To find the share of Cd replaced by Zn giving HgCdTe2 (P3m1) a volume per atom of 33.7 Å³ (tolerance 0.2 Å³), a series of PET-OMAD-S calculations was run in UPET 0.3.1. Only the settings 0, 25, 50, 75 and 100 % can be run.

The search starts at 0 %, with a result of 34.4 Å³. The first run used a setting at one end of the range, and its result was too high. Only settings on one side of it remain, so 50 % is run next. It gives 32.8 Å³. A straight line through the last two runs reaches the target at about 22 %. The nearest available setting is 25 %, which gives 33.6 Å³. This meets the target of 33.7 Å³ within the tolerance, and the search stops here.